The aim is to find, among 14 crystals that contain oxygen, a crystal whose elastic constant C33 is 85 GPa, to within 10 GPa. Candidates are calculated one after the other using PBEsol in the unnamed plane-wave code.

The table below lists the volume per atom of each candidate, taken from earlier calculations.

```
candidate   structure  volume per atom (Å³)
VSiO4          I4_1md                 8.729
Ba2SrTi3O9      P-3m1                12.274
LiBiO3           R-3c                11.946
Ba3AlO5        I4/mcm                16.398
CaRh2O6         P-31m                12.356
LuAl2GaO6          R3                 9.926
ScAl2GaO6          R3                 9.566
HfZnO3            R-3                11.443
Zr3O2            R-3c                14.004
La2O3           P-4m2                18.152
BaSrHfSnO6   P4_2/mmc                13.892
Ba6SiGeO2      P4/mmm                29.711
GaInO3       P6_3/mmc                11.547
KLaMoO4        P4/nmm                14.493
```

Among crystals that contain oxygen, a larger volume per atom has mostly gone with a lower elastic constant C33 in earlier results. That is a useful guide for picking the next candidate.

A first calculation for BaSrHfSnO6 yields an elastic constant C33 of 319 GPa. That is above the target. Next comes Ba6SiGeO2, with a larger volume per atom of 29.711 Å³, and it gives 85 GPa. So this is the crystal in question, and the search stops after two runs.